Using r2SCAN in VASP, I calculate the formation energy of 10 crystals that contain lead one at a time until one gives -1.983 eV/atom within 0.100 eV/atom. For each candidate, the mean nearest-neighbour distance is available from earlier calculations:

```
candidate,mean nearest-neighbour distance (Å)
BaNb2Al2Pb3O12 (I4mm),2.09
BaZr2PbO6 (Pmm2),2.19
In2Pb (antifluorite),3.17
Ca3PbSe4 (Pmmm),2.98
Pb4Te2SeS (Pmm2),3.07
Si3Ge3PbC (P3m1),2.26
Sr2MgPb2O7 (P-42_1m),2.08
BaTiPbO4 (I4mm),2.16
GaPbBO4 (Pnma),1.67
RuPbAsP (P3m1),2.42
```

Earlier results for crystals that contain lead show that those with a larger mean nearest-neighbour distance mostly have a higher formation energy. I used this to choose among the candidates.

Starting with RuPbAsP, I obtain a formation energy of 0.029 eV/atom.

Since the value is above the target, I choose GaPbBO4, whose mean nearest-neighbour distance is smaller at 1.67 Å. Its result is -2.122 eV/atom.

Too low, so next comes Sr2MgPb2O7 with a larger mean nearest-neighbour distance of 2.08 Å, giving -1.971 eV/atom.

It matches the target of -1.983 eV/atom, so the search ends with this crystal.